# Which of the crystals that contain silicon has the wanted minimum direct gap

Here the question is which of 16 crystals that contain silicon gives a minimum direct gap of 2.174 eV. A deviation of 0.200 eV is allowed. The minimum direct gap is calculated candidate by candidate, using WC in GPAW 26.7.0.

The table below shows the mean nearest-neighbour distance for each candidate. These values come from earlier calculations.

| candidate | structure | mean nearest-neighbour distance (Å) |
|---|---|---|
| Si3N4 | I-43d | 1.752 |
| ZrSi2O6 | C2 | 1.667 |
| Si3Ge | R3m | 2.365 |
| SiGe | wurtzite | 2.401 |
| BeCdSi2As4 | I-4 | 2.347 |
| CdSiAs2 | I-42d | 2.434 |
| NbRhSi | half-Heusler | 2.537 |
| SnSiO4 | P-4m2 | 1.841 |
| SiSe2 | I-42d | 2.295 |
| ZrSiO4 | P-6m2 | 1.707 |
| TiSiO4 | Cmmm | 1.831 |
| AlSiCN | P3m1 | 1.853 |
| SiF3 | Fm-3m | 1.770 |
| Si3Ge | P3m1 | 2.370 |
| SiSn | P3m1 | 2.516 |
| Si3As4 | P-43m | 2.405 |

Earlier results cover crystals that contain silicon. In them, the minimum direct gap is mostly smaller where the mean nearest-neighbour distance is larger. This helps decide which candidate to try. The first calculation is for SiF3. It gives a minimum direct gap of 4.346 eV. The result is above the target. A crystal with a larger mean nearest-neighbour distance is needed. SiSe2 has a mean nearest-neighbour distance of 2.295 Å, and it gives 2.293 eV. That is close enough to 2.174 eV. So this crystal is the answer. It took two runs.